Finding the number of layers that gives BN (Fmm2) a target band gap

Goal of this workflow: a band gap of 5.64 eV (within 0.04 eV) for BN (Fmm2), reached by adjusting the number of layers. Each run is an HSE06@PBE calculation in GPAW 26.7.0. The structures used here were relaxed beforehand with rev-vdW-DF2. The settings available for a run are 1, 2, 3 and 5 layers, and nothing in between.

Our first setting is 2 layers, which gives 5.40 eV. Since the result falls short and a single run shows no direction, we check 5 layers as well. There the value is 4.87 eV. The step took us in the wrong direction, so the next run is at 1 layer, on the opposite side. The result is 5.64 eV. The result falls within the tolerance, which completes the search.